The task is to pick from 12 films that contain indium the one whose band gap comes within 0.060 eV of 1.173 eV. Calculations with PBE in VASP 6.6.1 are run for one candidate at a time.

For each candidate, the mean nearest-neighbour distance has been calculated before, and we gather these values in the table below.

<table>
<tr><th>candidate</th><th>crystal structure</th><th>film</th><th>mean nearest-neighbour distance (Å)</th></tr>
<tr><td>GaInS3(10-10)</td><td>R32</td><td>3.7 Å</td><td>2.3853</td></tr>
<tr><td>InAgS2(110)</td><td>I-42d</td><td>6.3 Å</td><td>2.4526</td></tr>
<tr><td>In3Ag5Au2(100)</td><td>–</td><td>12 Å, Au at the surface</td><td>2.8376</td></tr>
<tr><td>AlInSbAs(11-20)</td><td>R3m</td><td>5.9 Å</td><td>2.6868</td></tr>
<tr><td>InCuO2(11-20)</td><td>R-3m</td><td>8.4 Å</td><td>1.9219</td></tr>
<tr><td>ScInN2(010)</td><td>Pmmn</td><td>4.6 Å</td><td>2.2242</td></tr>
<tr><td>GaIn5As6(010)</td><td>Cm</td><td>13.0 Å</td><td>2.6013</td></tr>
<tr><td>InAlN2(11-20)</td><td>P3m1</td><td>6.7 Å</td><td>1.9148</td></tr>
<tr><td>Ga4InSb2As3(010)</td><td>Imm2</td><td>8.5 Å</td><td>2.5533</td></tr>
<tr><td>AlIn2Sb3(100)</td><td>I-4m2</td><td>4.6 Å</td><td>2.7479</td></tr>
<tr><td>Ga2In3Sb2As3(11-20)</td><td>R3m</td><td>6.6 Å</td><td>2.6164</td></tr>
<tr><td>Li3In(110)</td><td>Fm-3m</td><td>4.7 Å</td><td>2.8693</td></tr>
</table>

Earlier results for films that contain indium show that mean nearest-neighbour distance and band gap mostly move in opposite directions, so that a larger mean nearest-neighbour distance tends to go with a smaller value of band gap. We use this to guide the choice among the candidates.

First we calculate AlIn2Sb3(100) and obtain a band gap of 1.052 eV.

The value lies below the target, so the next candidate should have a smaller mean nearest-neighbour distance. We take AlInSbAs(11-20), with 2.6868 Å, and obtain 0.000 eV.

The result for AlInSbAs(11-20) moved away from the target, against the rule of thumb, so the mean nearest-neighbour distance is not all that counts. We continue the search. Since the result is too low, we choose ScInN2(010), whose mean nearest-neighbour distance of 2.2242 Å is smaller. The calculation gives 1.163 eV.

The result meets the condition, so this is the crystal sought, found after three runs.